**Selecting from crystals of space group Pm-3m that contain carbon by longitudinal speed of sound**

This search covers 12 crystals of space group Pm-3m that contain carbon, and the aim is a longitudinal speed of sound of 9.8 km/s within 0.1 km/s. Candidates are calculated one by one with r2SCAN in the unnamed code.

Each candidate's volume per atom, known from earlier calculations, appears in the following table.

```
candidate   volume per atom (Å³)
Zr4CN3                      12.3
Hf4C3N                      12.3
Ti3CdC                      15.1
Ti3AlC                      14.5
Ti3SnC                      15.1
Mg3InC                      17.8
Hf4CN3                      11.8
Ti3NbC4                     10.4
GaCd3C                      19.6
HfTa3C4                     11.4
Zr4C3N                      12.8
Ti4Fe8Sn3C                  12.5
```

The choice draws on earlier results for crystals of space group Pm-3m that contain carbon: those with a larger volume per atom mostly show a lower longitudinal speed of sound.

The search opens with HfTa3C4, which gives 6.7 km/s.

The value lies below the target, so the search turns to a smaller volume per atom and takes Ti3NbC4, at 10.4 Å³. This gives 9.8 km/s.

Here the search stops, since this crystal meets the target within the tolerance.